# Finding the biaxial strain in the (0001) plane that gives AgPtRu2 (P3m1) the desired strain normal to the plane

The search described below seeks the biaxial strain in the (0001) plane at which AgPtRu2 (P3m1) has a strain normal to the plane of -1.034 %, within 0.200 %, with every run done with r2SCAN in GPAW 26.7.0. Runs are available at -3, -1.5, +1.5 and +3 % and at no other settings, which means the setting in question can only be one of these.

A first calculation at -1.5 % yields 1.147 %. It is known that a crystal that is stretched in a plane usually gets thinner across it. With the current value too high, this pointed the search toward +1.5 %, and the run there gave -1.113 %. This satisfies the tolerance, and the search is complete.